One candidate at a time, calculations with r2SCAN in VASP 6.6.1 determine the mean nearest-neighbour distance until one of 11 crystals of space group Pmmm gives 2.541 Å within 0.020 Å.

The table below gives the known mean atomic mass for all candidates.

```
candidate   mean atomic mass (u)
Ti2NbVSi4                     44
Ge3SnTe4                     106
Na3InS2                       41
Mg3ZnO4                       25
ZrTa7Si8                      99
HfTi2VSi4                     55
Nb3Ru4Mo                      97
Ba2LaCu3O7                    55
HfTi2TaSi4                    71
AlCuAgPt                      98
HfTi2NbSi4                    60
```

In earlier results for crystals of space group Pmmm, the mean nearest-neighbour distance is mostly larger when the mean atomic mass is higher. The candidates are chosen with this in mind.

1. HfTi2VSi4 comes first and gives 2.570 Å.
2. Since the value lies above the target, the search picks Ti2NbVSi4, whose mean atomic mass of 44 u is lower. It gives 2.546 Å.

The result for Ti2NbVSi4, 2.546 Å, matches the target of 2.541 Å, and the search stops after two runs.